Calculations with PBEsol in VASP were used to find the pressure at which the minimum direct gap of HfSn3O8 (Pmmm) came to 0.974 eV, to within 0.010 eV. Runs were available for 0, 1.5, 3, 4.5 and 6 GPa, and only for these.

A first run was made at 4.5 GPa. It gave 1.145 eV.
A second run was made at 3 GPa, because the value was too high and one run did not show the direction. This run gave 1.091 eV.
A straight line through the last two runs reached the target at about -0.2 GPa. The nearest available setting was 0 GPa, which gave 0.979 eV.
This lay close enough to 0.974 eV, and the search was ended after three runs.